**Finding the shear strain between [100] and [001] at which BaSrZr2O6 (P4/mmm) reaches a given mean nearest-neighbour distance**

To find the shear strain between [100] and [001] that gives BaSrZr2O6 (P4/mmm) a mean nearest-neighbour distance of 2.2327 Å within 0.0007 Å, I ran PBEsol calculations in Quantum ESPRESSO 7.5. The available settings for runs are 0, +2.25, +4.5 and +6.75 %, and no others.

The first setting is 0 %. The result is 2.2417 Å. With the first run at the limit of the range giving a value that was too high, every remaining setting lies on one side of it. Next in line was +2.25 %, which gave 2.2368 Å. The linear estimate from the last two runs is about +4.1 %. The closest setting available is +4.5 %, giving 2.2323 Å. This lies within the tolerance of the target, which ends the search.

The table lists every run from the steps above, in order.

| strain (%) | mean nearest-neighbour distance (Å) |
|---|---|
| 0 | 2.2417 |
| 2.25 | 2.2368 |
| 4.5 | 2.2323 |